# Finding the pressure that gives W3MoO12 (P4/mmm) the wanted volume per atom

For W3MoO12 (P4/mmm), we look for the pressure at which the volume per atom comes to 13.411 Å³, allowing 0.020 Å³ either way. We use LDA in VASP for each calculation. One practical point before we go on: calculations can be done only at 0, 3, 6 and 9 GPa.

For a start, we try 0 GPa, which gives 13.563 Å³. The value so far is too high. Since pressure lowers the volume per atom, the next run uses 3 GPa, and it gives 13.407 Å³. This result is within the tolerance, and we are done after two runs.